**Selection of crystals that contain hafnium by volume per atom**

Among 10 crystals that contain hafnium, one with a volume per atom of 22.1 Å³, within 0.2 Å³, was sought. Each candidate was calculated in turn with r2SCAN+D3(BJ) in VASP.

The table below gives the known mean atomic mass of each candidate.

\begin{tabular}{lr}
\hline
candidate & mean atomic mass (u) \\
\hline
HfTeSe (P6\_3mc) & 128 \\
Hf3SnSe2S6 (C2/m) & 84 \\
ZrHf2S6 (P-31m) & 71 \\
Hf2Sn2Te3Se2S3 (Pm) & 103 \\
Hf2Se3S (P-3m1) & 104 \\
HfSeS (P-3m1) & 97 \\
HfPtTe4 (P2/m) & 147 \\
HfS2 (CdI2 type) & 81 \\
Zr2Hf3S10 (C2/m) & 69 \\
ZrHf2SeS5 (P3m1) & 76 \\
\hline
\end{tabular}

The choice of the next candidate was guided by earlier results for crystals that contain hafnium: in these, a higher mean atomic mass was mostly found together with a larger volume per atom.

HfPtTe4 was taken as the first candidate. Its volume per atom was 28.9 Å³. Being too high, this pointed to a crystal with a lower mean atomic mass. The choice was HfS2, with 81 u, and it gave 22.2 Å³. With this, the crystal matching 22.1 Å³ had been found, after two runs.